Which of 13 crystals that contain oxygen has an elastic constant C33 of 256.91 GPa, within 10.00 GPa? The elastic constant C33 is calculated with MACE-MPA-0 in MACE 0.3.16, one candidate at a time. For each candidate, the formation energy is known from earlier calculations. The table shows these values.

```json
[
  {"candidate": "LiAg3O2", "structure": "R-3m", "formation energy (eV/atom)": -0.59},
  {"candidate": "Ag6IClO2", "structure": "P4/mmm", "formation energy (eV/atom)": -0.21},
  {"candidate": "Cd2GeO4", "structure": "I-42d", "formation energy (eV/atom)": -1.50},
  {"candidate": "Mg4ZnO5", "structure": "I4/m", "formation energy (eV/atom)": -2.56},
  {"candidate": "SiO2", "structure": "P4_12_12", "formation energy (eV/atom)": -2.98},
  {"candidate": "Mg2ZnCuO4", "structure": "P4/mmm", "formation energy (eV/atom)": -1.93},
  {"candidate": "Na2TeO", "structure": "P31m", "formation energy (eV/atom)": -1.05},
  {"candidate": "AlGaO3", "structure": "R3c", "formation energy (eV/atom)": -2.58},
  {"candidate": "Ba4Hf5PbO15", "structure": "P4/mmm", "formation energy (eV/atom)": -3.36},
  {"candidate": "NaNb2BiO6", "structure": "P4mm", "formation energy (eV/atom)": -2.18},
  {"candidate": "TiAl2GaO6", "structure": "R3", "formation energy (eV/atom)": -2.78},
  {"candidate": "Ba2Hf3PbO9", "structure": "P4/mmm", "formation energy (eV/atom)": -3.25},
  {"candidate": "CaZn2CdO4", "structure": "P3m1", "formation energy (eV/atom)": -1.75}
]
```

Earlier results for crystals that contain oxygen show that a higher formation energy mostly goes with a lower elastic constant C33. This guides the choice among these candidates.

First comes Ba2Hf3PbO9. The calculated elastic constant C33 is 306.58 GPa. Since the result is too high, the next choice is TiAl2GaO6, with a higher formation energy of -2.78 eV/atom. The calculation gives 302.51 GPa. This is too high. The next candidate should have a higher formation energy. Mg4ZnO5, at -2.56 eV/atom, gives 258.10 GPa. This crystal is the one we were looking for. The search ends after three runs.